Which thickness of a film with (10-11) faces gives the wanted density of states near the Fermi level for Y2C (R-3m)

The density of states near the Fermi level of Y2C (R-3m) should come to 1.22 states/eV per atom, within 0.02 states/eV per atom. I searched for the thickness of a film with (10-11) faces that does this, using r2SCAN in VASP. Keep in mind that the settings are limited to 6.1, 9.1, 12.2 and 15.2 Å.

I started at 12.2 Å. That gave 0.83 states/eV per atom. The value was too low. With one point I didn't know the direction, so I tried 15.2 Å. That gave 0.79 states/eV per atom.

The last step moved away from the target. Next was 9.1 Å, in the other direction. That gave 0.99 states/eV per atom. Still short of the target, though the direction was right. I tried 6.1 Å next. The result was 1.23 states/eV per atom. This lies within the tolerance of the target. The search took four runs.